Target: a density of 5.7 g/cm³ for MgSnPbBr6 (P312), within 0.1 g/cm³. Setting: pressure. Method: LDA in SIESTA. The available settings are limited to 0, 2, 4, 6 and 8 GPa.

First up is 0 GPa, giving 5.1 g/cm³. So far the result is too low, and pressure raises the density. That points to 4 GPa, and the run there gives 5.5 g/cm³. Drawing a straight line through the last two results puts the target near 6.0 GPa. We run the nearest available setting, 6 GPa, and get 5.7 g/cm³. That is within tolerance of the target, so the search stops here after three runs.